For Lu3YNi4Sb4 (P-43m), I want to know at which pressure the lattice parameter a equals 6.12 Å to within 0.01 Å. I run the unnamed code with r2SCAN+rVV10 at a series of settings to find out. I can only run calculations at the following settings: 0, 3, 6, 9 and 12 GPa.

At 12 GPa I get 6.04 Å. The value so far was too low. Since pressure usually shortens the lattice parameters, I moved to 6 GPa, on the side this points to, and obtained 6.12 Å. This is within the tolerance, so I stopped the search after two runs.